Question: which of 14 crystals with the zinc-blende structure reaches a volume per atom of 23.9 Å³, to within 1.0 Å³? Candidates are run one after another with HF in VASP. The mean atomic mass is already known for every candidate and is listed below.

| candidate | mean atomic mass (u) |
|---|---|
| NiO | 37.3 |
| InP | 72.9 |
| BeS | 20.5 |
| GaAs | 72.3 |
| GaP | 50.3 |
| SnSe | 98.8 |
| BN | 12.4 |
| MgO | 20.2 |
| BeTe | 68.3 |
| CdTe | 120.0 |
| BP | 20.9 |
| InAs | 94.9 |
| HgTe | 164.1 |
| HgS | 116.3 |

Among crystals with the zinc-blende structure, a higher mean atomic mass has mostly gone with a larger volume per atom in earlier results, and the search uses that as a guide.

Starting with NiO, we get 11.0 Å³.

Since that is too low, we pick InAs, whose mean atomic mass is higher at 94.9 u. Its result is 29.0 Å³.

The last two results, joined by a straight line, point to a mean atomic mass near 78.6 u. Of the remaining crystals, InP fits best (72.9 u). Its result is 26.6 Å³.

From the last two results, a straight line suggests a mean atomic mass of roughly 48.1 u. We try GaP (50.3 u), the nearest remaining, and get 21.3 Å³.

A straight line through the last two results puts the target at a mean atomic mass of about 61.4 u. Of the crystals left, BeTe comes nearest (68.3 u) and gives 23.1 Å³.

This is the crystal the search was after, found after five runs.